Calculations with GFN1-xTB in tblite 0.8.0 are used to find the biaxial strain in the (0001) plane at which WSeS (R3m) has a maximum zone-centre phonon frequency without LO shift of 415 cm⁻¹. A deviation of up to 1 cm⁻¹ is accepted. A run can be set up at -0.75, 0, +0.75 and +1.5 %, but not at any other setting.

At 0 %, the first value is 418 cm⁻¹. This is above the target, and one run cannot tell which way to move. A second run at +1.5 % gives 411 cm⁻¹.

By a linear estimate from the last two runs, the target lies at about +0.64 %. The next run uses the nearest setting, +0.75 %, and gives 415 cm⁻¹. That lies within the tolerance around the target of 415 cm⁻¹. The search stops here.

The table below lists every run described above, in the order in which it was made.

| strain (%) | max. phonon at Γ, no LO shift (cm⁻¹) |
|---|---|
| 0 | 418 |
| 1.5 | 411 |
| 0.75 | 415 |